We look for the biaxial strain in the (0001) plane at which CoNi4Si10 (R-3m) has a mean nearest-neighbour distance of 2.2853 Å, within 0.0020 Å. All runs use LDA in VASP 6.6.1. Only the settings -2.4, -1.2, 0, +1.2 and +2.4 % are available for runs.

We start at 0 % and obtain 2.2912 Å.

The value so far is too high. Since stretching a crystal usually moves its atoms apart, the next run used -1.2 %, which gave 2.2807 Å.

Outcome: no suitable setting. The results for the neighbours -1.2 % and 0 % enclose 2.2853 Å, both outside the tolerance. -1.2 % is closest, giving 2.2807 Å. The line through both results meets the target at roughly -0.7 %.